For ZnS (zinc blende) I look for the share of Zn replaced by Hg that brings the band gap to 0.4 eV, give or take 0.1 eV, using r2SCAN in VASP 6.6.1. The settings available to me are 0, 25, 50, 75 and 100 %, and no others.

First run at 100 %: 0.0 eV. Result of the first run too low, and that run used the extreme setting at its end of the range. So I can only move one way. 75 % gives 0.4 eV. Close enough to 0.4 eV. I stop the search after two runs.